The target is a volume per atom of 14.783 Å³ for Cd2SeSO8 (Amm2), with a tolerance of 0.020 Å³. The setting varied is the biaxial strain in the (001) plane. Each run uses PBE in VASP. Calculations could be carried out at -1.6, -0.8, 0, +0.8 and +1.6 % and at no other settings.

At 0 %, the calculation yields 14.537 Å³. The result so far is too low. It is known that stretching a crystal usually gives it more volume. The next run therefore uses +0.8 %. It gives 14.659 Å³. The last two runs suggest, on a straight line, a setting of about +1.61 %. The closest available choice is +1.6 %, which gives 14.788 Å³. The tolerance is met, and the search stops after three runs.

The table below lists all runs described above, in the order in which they were made.

```
strain (%)	volume per atom (Å³)
0	14.537
0.8	14.659
1.6	14.788
```